The density of Ni2SiGe (P2_1/m) is to be brought to 7.28 g/cm³, within 0.02 g/cm³, by adjusting the pressure. All runs use PET-MAD-S 1.6 in UPET. Results can be obtained at 0, 2, 4, 6 and 8 GPa. Intermediate or additional settings are not available.

The search begins at 0 GPa, which gives 7.17 g/cm³. At this stage the result is too low. It is known that pressure raises the density. The search therefore moves to 4 GPa, where the value is 7.36 g/cm³. A linear estimate from the last two results places the target near 2.3 GPa. At 2 GPa, the closest setting available, the value is 7.27 g/cm³. The target is thereby reached within the tolerance, which ends the search after a total of three runs.

For reference, every run from the preceding account is given below in the sequence in which it was made.

| pressure (GPa) | density (g/cm³) |
|---|---|
| 0 | 7.17 |
| 4 | 7.36 |
| 2 | 7.27 |